This section looks at the mean nearest-neighbour distance of CsAu (CsCl type). We look for the pressure where it equals 3.50 Å, within 0.01 Å. All runs use PBEsol in VASP. Only the following settings are possible for the runs: 0, 2, 4 and 8 GPa.

The first result, at 0 GPa, is 3.61 Å. It is known that pressure usually brings the atoms closer together. The current value is too high, so the next setting was 4 GPa. This run gave 3.41 Å.

From the last two runs, a straight line puts the target near 2.2 GPa. We use 2 GPa, which is nearest. This gives 3.49 Å. This is within the tolerance, and the search is finished.